To find the pressure at which LaB6 (Pm-3m) has a volume per atom of 9.94 Å³ (within 0.02 Å³), I ran a series of PBEsol calculations with the unnamed plane-wave code. Only 0, 2.5, 5 and 10 GPa are available as settings for the runs.

The search begins at 0 GPa, which gives 10.06 Å³.

Because pressure lowers the volume per atom, a result that is too high points toward 2.5 GPa. Running that setting gives 9.93 Å³. That meets the target within the tolerance, so we can stop here.